At which biaxial strain in the (001) plane does the density of Hf2Ge (I4/mcm) come to 12.27 g/cm³, to within 0.02 g/cm³? Calculations with r2SCAN in the unnamed plane-wave code are used to find out. Calculations are available only at the following settings: -0.75, 0, +0.75 and +1.5 %.

Run 1 at 0 % gives 12.39 g/cm³. Stretching a crystal usually lowers its density, and the value so far is too high. The next run accordingly uses +1.5 % and yields 12.14 g/cm³. A straight line through the last two runs reaches the target at about +0.72 %. The nearest available setting is +0.75 %, which gives 12.26 g/cm³. The deviation from the target is within the tolerance, which ends the search.